The target is a volume per atom of 7.82 Å³ for SiO2 (rutile), with a tolerance of 0.01 Å³. The setting varied is pressure, and each point is calculated with PBEsol in GPAW 26.7.0. No settings other than 0, 2.5, 5 and 7.5 GPa can be run.

A first calculation at 0 GPa returns 7.96 Å³. The search moves to 5 GPa, because the value is too high and pressure lowers the volume per atom. The result there is 7.82 Å³. With the result this close to 7.82 Å³, within the tolerance, no further runs are needed. The search took two runs.